Among 16 crystals that contain platinum, one with a volume per atom of 13.04 Å³, within 0.20 Å³, is sought. Candidates are calculated one at a time with SevenNet-l3i5 in SevenNet. The table gives the known mean atomic mass of each candidate.

```
candidate,structure,mean atomic mass (u)
Co2Ni2Pt,R3m,86.07
NiPt2Sn,P4/mmm,141.89
NiCu2Pt,R3m,95.22
FeCoPt6,P4mm,160.66
Mn2Ni5Pt,P4/mmm,74.80
Al3CoNiPt,Amm2,65.61
CoPtB2,Amm2,68.91
PtSi,P2_13,111.58
Nb6InPt,Pm-3,108.42
Co2NiPt,P4/mmm,92.91
Fe2CoNi5Pt8,I-42m,126.55
PtRhIr2,I4/mmm,170.61
PtTe,R-3m,161.34
CoNiPt2,I-4m2,126.95
CoNiPt2,Pmmm,126.95
Al8Ni6CuPt,Pmmm,51.66
```

Among crystals that contain platinum, a higher mean atomic mass has mostly come with a larger volume per atom in earlier results, which guides the selection.

Starting with Mn2Ni5Pt, the result is 12.03 Å³. Since the result is too low, Co2NiPt is taken next, with its higher mean atomic mass of 92.91 u. It gives 12.19 Å³. This result is too low, so a crystal with a higher mean atomic mass is taken next: Nb6InPt, with a mean atomic mass of 108.42 u. It gives 18.21 Å³. A straight line through the last two results puts the target at a mean atomic mass of about 95.10 u. Of the crystals left, NiCu2Pt comes nearest, at 95.22 u, and gives 12.98 Å³. This crystal matches the target, and the search ends here.